### Finding a target volume per atom among crystals that contain cobalt

PBE+U calculations in VASP are used to find, among 11 crystals that contain cobalt, one with a volume per atom of 11.99 Å³. A result within 0.40 Å³ counts as a match. Candidates are calculated one by one.

Each candidate is listed below with its mean atomic mass, which is already known.

| candidate | mean atomic mass (u) |
|---|---|
| GdCo4Ge2Sn4 (Fmm2) | 92.10 |
| CsTlCoO2 (Cccm) | 85.64 |
| CaCo11O16 (P-4m2) | 33.73 |
| CoCu5O4 (Aea2) | 44.07 |
| RbCoSn3O8 (Cm) | 48.35 |
| LiHf2CoF11 (C2/m) | 42.12 |
| Gd3Co6Sn5 (Immm) | 101.35 |
| RbZrCoF7 (Cmcm) | 36.86 |
| PrCo7O12 (Immm) | 37.27 |
| BaMn2CoO6 (C2/m) | 40.21 |
| La4CoO7 (C2/m) | 60.55 |

Within crystals that contain cobalt, the volume per atom is mostly larger where the mean atomic mass is higher. Earlier results show this trend. It guides which candidate comes next.

First candidate: CoCu5O4, with a volume per atom of 12.49 Å³. The result is above the target. The next candidate should have a lower mean atomic mass. BaMn2CoO6, at 40.21 u, gives 11.77 Å³. That is close enough to 11.99 Å³. This crystal is the one looked for.